## Search for a given Young's modulus among crystals of space group Cm that contain copper

The question was which of 11 crystals of space group Cm that contain copper had a Young's modulus of 173.8 GPa, within 3.0 GPa. The Young's modulus was calculated for one candidate at a time with EAM in LAMMPS.

The following table lists the mean nearest-neighbour distance of every candidate, as obtained in earlier calculations.

| candidate | mean nearest-neighbour distance (Å) |
|---|---|
| Co4NiCu | 2.496 |
| Co2Ni3Cu | 2.490 |
| Cu4AgPt | 2.572 |
| CoCu | 2.501 |
| Co2Ni3Cu2 | 2.486 |
| Co5Cu | 2.495 |
| Cu3Ag2Pt | 2.667 |
| Co3NiCu2 | 2.497 |
| Co2CuPt | 2.518 |
| Ni3Cu5 | 2.514 |
| Co4NiCu5 | 2.507 |

Earlier results for crystals of space group Cm that contain copper showed that those with a larger mean nearest-neighbour distance mostly had a lower Young's modulus, and this guided the choice of candidates.

The search began with Co4NiCu5, which gave 160.1 GPa.

To raise the value, Co2Ni3Cu was calculated next, its mean nearest-neighbour distance being 2.490 Å and thus smaller. The result was 183.5 GPa.

A straight line through the last two results put the target at a mean nearest-neighbour distance of about 2.497 Å. Of the remaining candidates, Co3NiCu2 came nearest, at 2.497 Å, and it gave 171.8 GPa.

This crystal matched the target of 173.8 GPa, and the search was ended after three runs.